Which of 9 films that contain potassium has an ionisation energy of 3.96 eV, within 0.10 eV? The ionisation energy is calculated with HSE06@PBE in GPAW, one candidate at a time. The crystal structures used here had previously been relaxed with PBEsol.

Previous calculations have established the band gap of all the candidates, which are summarised in the table below.

```
candidate	crystal structure	film	band gap (eV)
RbK2Cl3(110)	I4/mmm	6.3 Å	6.10
K3Sb(0001)	P6_3/mmc	10.7 Å	1.03
CsKS(110)	half-Heusler	8.2 Å	2.52
KAlTe2(101)	I4/mcm	10.7 Å	2.65
KInI2(010)	–	12 Å, K at the surface	1.81
Cs2RbKS6(010)	Cm	11.4 Å	2.53
KIO3(010)	P2_1/m	12.7 Å	4.65
CsKBr2(11-20)	P-3m1	7.1 Å	4.94
K2GeF6(10-10)	P-3m1	19.5 Å	8.34
```

Earlier results for films that contain potassium show that those with a larger band gap mostly also have a higher ionisation energy, and this guides the choice among the candidates.

For K2GeF6(10-10), the first crystal examined, the result is 9.22 eV. The result exceeds the target, and the search turns to a smaller band gap. The choice is CsKS(110), at 2.52 eV, which yields 3.96 eV. With this value close to 3.96 eV, the search has found its crystal after two runs.